The aim was to find the pressure at which the lattice parameter c of NbMoSe4 (P-6m2) reached 12.30 Å, within 0.03 Å. This was determined by calculations with PBE+D3(BJ) in VASP. Runs were possible only at the following settings: 0, 2, 4, 6 and 8 GPa.

At 0 GPa, the initial calculation yielded 12.59 Å. The current value was too high, and because pressure usually shortens the lattice parameters, the search turned to the side this implied. At 2 GPa the result was 12.32 Å. As this was within the tolerance, the search stopped at that point.